## A chosen degree of spin polarisation near the Fermi level sought among crystals that contain iodine

Which of 14 crystals that contain iodine has a degree of spin polarisation near the Fermi level of 66.18 % within 3.00 %? Degree of spin polarisation near the Fermi level is calculated one candidate at a time with PBE+D3(BJ) in VASP.

The mean nearest-neighbour distance of the candidates, from earlier calculations:

```
candidate,structure,mean nearest-neighbour distance (Å)
Fe2AsI,P4mm,2.4671
ScVAs2I2,Cm,2.6086
VGaAs2I2,Cm,2.5693
VSbI4Cl4,Pmmm,2.5587
Ce2TeI2,R-3m,3.1416
ScVAs3I3,Pm,2.6304
MgCuPI,R3m,2.5411
OsI2Br2,Cmmm,2.5493
CoI2,P4/mmm,2.5809
VAlAs2I2,Cm,2.5587
TiVI6,P-31m,2.7546
VSbAs2I2,P-6m2,2.8319
LaCeTeI2,R3m,3.1631
VBi2SbI2,P-6m2,3.0357
```

Previous results for crystals that contain iodine mostly pair a larger mean nearest-neighbour distance with a higher degree of spin polarisation near the Fermi level, and candidates are chosen accordingly.

Fe2AsI first. Its degree of spin polarisation near the Fermi level comes out as 9.32 %.

Since the target is undershot, the next candidate is VBi2SbI2, whose mean nearest-neighbour distance is larger at 3.0357 Å, and it returns 6.19 %.

For VBi2SbI2 the value went the wrong way, so mean nearest-neighbour distance is not the only factor. Continuing. Since the result falls short, the next pick has a larger mean nearest-neighbour distance: LaCeTeI2 at 3.1631 Å, yielding 67.14 %.

This crystal is the one looked for, and the search ends here.